Searching films with (100) faces that contain oxygen for a target electron affinity

We look for a crystal with an electron affinity of 5.71 eV, allowing 0.10 eV, among 11 films with (100) faces that contain oxygen. One candidate at a time is calculated with HSE06@PBE in GPAW. Before these calculations, the structures had been relaxed with another method, PBE.

The following table collects the band gap of the candidates from earlier calculations.

| candidate | crystal structure | film | band gap (eV) |
|---|---|---|---|
| PbSbBrO2(100) | I4mm | 3.9 Å | 3.5 |
| ZrSiO4(100) | I-4m2 | 3.8 Å | 5.5 |
| ZnSnO3(100) | C2/m | 19.0 Å | 2.2 |
| Mg3ZnO4(100) | – | 8 Å, Mg at the surface | 4.0 |
| ZnSiO3(100) | C2/m | 17.8 Å | 3.1 |
| YTaO4(100) | I-4m2 | 4.0 Å | 6.0 |
| SnSiO4(100) | Pmn2_1 | 9.0 Å | 2.0 |
| ZrHfO4(100) | Pmmn | 5.4 Å | 4.4 |
| ZnO(100) | P4_2/mnm | 8.4 Å | 2.8 |
| SiGeO4(100) | Cmmm | 15.3 Å | 4.4 |
| Sr2MgB2O6(100) | C2/m | 4.0 Å | 4.1 |

For films with (100) faces that contain oxygen, previous results suggest a simple guide: where the band gap is larger, the electron affinity is mostly smaller. The candidates are picked with this in mind.

First calculated is ZnO(100), and the result is 4.39 eV. Since the result lies below the target, we turn to a crystal with a smaller band gap. This is SnSiO4(100), at 2.0 eV, and it gives 5.77 eV. This is close enough to 5.71 eV, so this crystal is the answer to the search.